The task was to find, among 10 crystals that contain germanium, one whose maximum atomic spin moment was 4.7 μB within 0.2 μB. Candidates were calculated one at a time with PBE+U in VASP 6.6.1. Earlier calculations had given the volume per atom for every candidate, as listed below.

```
candidate              volume per atom (Å³)
CoGeB2O6 (R-3)                         9.04
Ba2GdRu4Ge16 (I4/mmm)                 21.04
Cs4MnGe2O7 (P-1)                      23.65
Eu5Ge2Bi2 (Cmce)                      33.55
Eu3Si3Ge2 (P-62c)                     25.19
LiMn2Ge3O9 (P-1)                      12.73
GdPt3Ge (P4/nmm)                      18.88
CrCoGeO4 (Pnma)                       11.98
KGdGeS4 (P2_1)                        26.72
MnNi3GeO7 (P6_3)                      10.71
```

We relied on a trend seen earlier for crystals that contain germanium, where those with a larger volume per atom mostly also had a larger maximum atomic spin moment. The search began with Eu5Ge2Bi2, at 6.8 μB. Since the result was too high, we chose Cs4MnGe2O7, with a smaller volume per atom of 23.65 Å³. It gave 4.6 μB. That matched the target of 4.7 μB, so the search stopped after two runs.